### Finding the strain along a shortest lattice vector under uniaxial stress that gives BiSbSe3 (single layer) its wanted electron affinity

The task: find the strain along a shortest lattice vector under uniaxial stress that gives BiSbSe3 (single layer) an electron affinity of 4.915 eV, within 0.010 eV. We use PBEsol in GPAW. The available runs use -2, -1, 0, +1 and +2 %, and nothing lies in between.

Starting at 0 %, we find 5.013 eV. The result lies above the target, and one run leaves the direction open. We therefore calculate at +1 % and find 5.071 eV. The last two runs, joined by a straight line, point to about -1.7 %. At -2 %, the nearest available setting, we find 4.915 eV. The search ends here, since the result matches 4.915 eV within the tolerance.